We ask what strain along [100] under uniaxial stress brings the minimum optical phonon frequency of Al2Ru (Fddd) to 124.8 cm⁻¹, allowing a deviation of 1.0 cm⁻¹. The answer is sought through calculations with PBEsol in GPAW 26.7.0. The calculations, however, can be carried out only at the settings -2, -1, 0, +1 and +2 %, and the answer must therefore be sought among these values.

A first calculation at 0 % yields 131.7 cm⁻¹. This is too high, and since a single run does not show which way to go, a second run is made at −1 %. It gives 137.2 cm⁻¹. The last two runs, joined by a straight line, suggest that the target is reached at about +1.3 %. We therefore take +1 %, the nearest setting, and obtain 125.4 cm⁻¹. That is close enough to 124.8 cm⁻¹, so no further run is needed.